The goal is to find the share of S replaced by Se at which the effective electron mass of HgSbS3 (single layer) comes to 0.22 mₑ, give or take 0.01 mₑ. The tool for this is PBE, run in GPAW 26.7.0. The crystal structures were relaxed beforehand with PBEsol. Runs were possible at a fixed set of values, namely 0, 33.3, 66.7, 83.3 and 100 %.

The search begins at 0 %, which gives 0.39 mₑ. The first result, from an end of the range, was too high. All remaining settings lie on one side of it. The next choice is 66.7 %. That run returns 0.22 mₑ. This meets the target closely enough, and the search ends.